We seek the biaxial strain in the (110) plane at which Si5GeN8 (I-4) has a strain normal to the plane of 1.15 %, within 0.10 %. The calculations use PBEsol in VASP 6.6.1. Only the following settings can be computed: -2, -1, +1 and +2 %.

We start at +2 %. The result is -1.16 %. The value so far is too low. We know that a crystal that is stretched in a plane usually gets thinner across it. The next setting is therefore +1 %. It gives -0.58 %. From the last two runs, a straight line gives about -2.0 %. We take -2 %, the nearest setting. It returns 1.17 %. This matches the target of 1.15 % within the tolerance. The search ends after three runs.